The strain along [110] under uniaxial stress is to be found at which SiC (zinc blende) has a volume per atom of 10.46 Å³, within 0.01 Å³. Calculations are done with PBEsol+D3(BJ) in SIESTA. Calculations are possible at 0, +1.2, +2.4 and +3.6 % and at no other setting.

The search begins at 0 %, which gives 10.29 Å³. So far the result is too low. It is known that stretching a crystal usually gives it more volume. The next setting was therefore +2.4 %, which gave 10.46 Å³. This is within the tolerance of the target, and the search ends.